On locating a prescribed minimum direct gap among crystals that contain tungsten

A minimum direct gap of 1.400 eV, within 0.020 eV, is to be found among 9 crystals that contain tungsten. Calculations with r2SCAN in VASP 6.6.1 are carried out for one candidate at a time. Prior to these calculations, the structures had been relaxed with r2SCAN+D3(BJ). The candidates are listed below together with their mean atomic mass, which is already known.

```
candidate        mean atomic mass (u)
WMo2S6 (P-6m2)                   63.1
WMoS4 (P-6m2)                    68.0
W3MoTe4Se4 (Cm)                 122.8
WMoTeS3 (Cm)                     83.9
W2Se3S (Cm)                     106.1
W2Mo2Te5S3 (Pm)                 107.8
WMoTe4 (Cm)                     131.7
W4TeSe6S (Cm)                   114.1
W2TeSe3 (P3m1)                  122.0
```

For crystals that contain tungsten, a higher mean atomic mass has mostly been found to go with a smaller minimum direct gap in earlier results, and the choice of the next candidate is guided accordingly. The calculation is first performed for W2TeSe3, yielding a minimum direct gap of 1.162 eV. The value is too low. The next candidate is therefore W2Se3S, whose mean atomic mass is lower, at 106.1 u, and for which 1.568 eV is obtained. A linear estimate from the last two results puts the target at a mean atomic mass of about 112.7 u. The closest remaining candidate is W4TeSe6S (114.1 u), for which 1.408 eV is obtained. Since this value lies within the tolerance, the crystal is identified as the one that was sought, three runs having been made in all.